In this example we wanted to know at which biaxial strain in the (0001) plane the density of Sr3VMnO8 (R3m) reached 4.264 g/cm³, within 0.009 g/cm³. We answered this with PET-OMat-S calculations in UPET 0.3.1. We could only run calculations at 0, +1, +2 and +3 %, so we limited the search to these settings.

Our first run was at 0 %. It gave 4.383 g/cm³. We were too high at this stage. Since stretching a crystal usually lowers its density, we moved to +1 %, on the side that should correct this. That run gave 4.324 g/cm³.

A linear estimate from the last two runs put the target near +2.0 %. We used +2 %, the closest setting we could take, and obtained 4.267 g/cm³. That result fell within the tolerance of the target, and we ended the search after three runs.